Biaxial strain in the (010) plane and the band gap of GaInN2 (Cm)

The biaxial strain in the (010) plane is sought at which the band gap of GaInN2 (Cm) comes to 0.562 eV, to within 0.008 eV. Runs use PBEsol with Quantum ESPRESSO 7.5. Calculations are available only at -2.25, -1.5, -0.75 and 0 %.

The first run, at 0 %, gives 0.411 eV. A value below the target at the end of the range leaves only one direction open. The run with -0.75 % comes next and gives 0.501 eV. By linear estimate from the last two runs, the target lies near -1.26 %. The run at -1.5 %, the closest setting available, gives 0.544 eV. The last step went the right way but not far enough, so -2.25 % is next. It gives 0.566 eV. This is within the tolerance of the target, and the search ends after four runs. The runs, interpolated, place exactly 0.562 eV near -2.114 %.